The goal is a band gap of 3.0 eV, within 0.1 eV. We test 8 crystals that contain silver one by one, using HLE16 in VASP. All geometries had been optimized with HSE06 before this work.

For each candidate, the known mean atomic mass is given below.

```
candidate,mean atomic mass (u)
CdCuAgI4 (I-4),113
LaAlAg2O4 (C2/m),56
Ag2SiSe3 (Cmc2_1),80
NbAg3Te3Se (Ima2),110
Cd2CuAg3I8 (C2),116
CdAg2I4 (I-42m),119
NbAg3Te3Se (R3m),110
Cd2Cu3AgI8 (C2),110
```

This trend holds for crystals that contain silver in earlier results: a higher mean atomic mass mostly means a larger band gap. It guides the next choice.

A first calculation, for Cd2Cu3AgI8, gives 2.8 eV. Since the value is too low, we try Cd2CuAg3I8. Its mean atomic mass of 116 u is higher. The result is 3.0 eV. This is the crystal sought. In total, two runs were made.